The aim is to find the pressure at which the lattice parameter a of BP (zinc blende) reaches 4.484 Å, within 0.003 Å. Calculations with PBEsol in Quantum ESPRESSO are used to answer this. At settings other than 0, 2, 4, 6 and 8 GPa, no runs could be done.

We start at 6 GPa, which gives 4.468 Å.

Up to this point the value was too low. It is known that pressure usually shortens the lattice parameters, so the search moved to 4 GPa and obtained 4.484 Å. This is within the tolerance, so the search ended after two runs.